### A crystal with a specified band gap from among crystals of four elements

The aim was to identify, among 14 crystals of four elements, a crystal whose band gap is 2.10 eV to within 0.20 eV, with each candidate calculated in turn by PBE0 in VASP. Prior to these calculations, all structures were relaxed with PBE.

Each candidate's mean atomic mass, known in advance, is listed below.

| candidate | structure | mean atomic mass (u) |
|---|---|---|
| Cs2Zn2Br3Cl3 | P-6m2 | 74 |
| BaLa3P3S | P-6m2 | 85 |
| MgZn2CdSe4 | Pm | 73 |
| Sr2TiPbO6 | P4/mmm | 53 |
| LiNbZnO4 | P4_322 | 33 |
| Al2Ga7InAs10 | Pm | 70 |
| In6SbAs2P3 | P3m1 | 88 |
| Y3Sc4GaN8 | Pm | 39 |
| Al4SbAsP2 | Pmm2 | 46 |
| Al2GaIn2Sb5 | R3m | 96 |
| Ba2GdSbO6 | Fm-3m | 65 |
| CdPbTeSe | Pmm2 | 132 |
| Na3NbH6O7 | R3 | 16 |
| TiCdSi2O7 | C2 | 30 |

In earlier results for crystals of four elements, crystals with a higher mean atomic mass mostly had a smaller band gap, which guides the selection here. For the first candidate, CdPbTeSe, the calculation gives 1.69 eV. Being too low, this led us to a candidate with a lower mean atomic mass, namely Al2GaIn2Sb5 (96 u), for which the calculation gives 1.07 eV. The result for Al2GaIn2Sb5 runs counter to the rule of thumb and lies further from the target, so the mean atomic mass does not settle the matter by itself. As the result is too low, BaLa3P3S was taken next because of its lower mean atomic mass, 85 u, and it gives 2.05 eV. This matches the target of 2.10 eV within the tolerance, so this crystal is the one in question.